# Cd4TeSe3 (Cm): adjusting share of Te replaced by S to reach a prescribed density

At what share of Te replaced by S does Cd4TeSe3 (Cm) attain a density of 5.60 g/cm³, to within 0.01 g/cm³? Calculations with PBEsol in SIESTA are used to answer this. Within this study, a crystal can be evaluated at 0, 33.3, 66.7 and 100 % only.

The search begins at 66.7 %, where the result is 5.46 g/cm³. As the result falls short of the target and its dependence on the setting is not yet known, a second point is taken at 33.3 %, which gives 5.54 g/cm³. A linear estimate from the two latest runs gives approximately 8 %. The nearest available setting is 0 %, where the result is 5.60 g/cm³. This agrees with the target of 5.60 g/cm³ within the tolerance, and the search ends after three runs.

All runs of this study are tabulated below in the order of their execution.

| share replaced (%) | density (g/cm³) |
|---|---|
| 66.7 | 5.46 |
| 33.3 | 5.54 |
| 0 | 5.60 |